Runs with PBEsol in Quantum ESPRESSO determine at which pressure the Debye temperature of Na2S (antifluorite) comes to 377.6 K, within 0.7 K. The available settings are limited to 0, 1.5, 3 and 6 GPa.

The search starts at 1.5 GPa, with a result of 370.6 K.

Too low, with no direction known from one run. A second run at 6 GPa yields 377.4 K.

This meets the target within the tolerance. The search ends after two runs.